## Tuning the lattice parameter a of AlNi (CsCl type) through the pressure

This search aims to find the pressure at which AlNi (CsCl type) attains a lattice parameter a of 2.882 Å, to within 0.002 Å, using PBE calculations in SIESTA. Runs were possible at 0, 2.5, 5 and 7.5 GPa and at no other settings, which limits the question to these points.

A first calculation at 5 GPa gives 2.869 Å. The value so far was too low. Because pressure usually shortens the lattice parameters, the next run used 0 GPa, which gave 2.896 Å. From the last two runs, a linear estimate puts the target at roughly 2.6 GPa. At 2.5 GPa, the closest setting available, the result is 2.881 Å. This meets the target of 2.882 Å within the tolerance, and the search stops.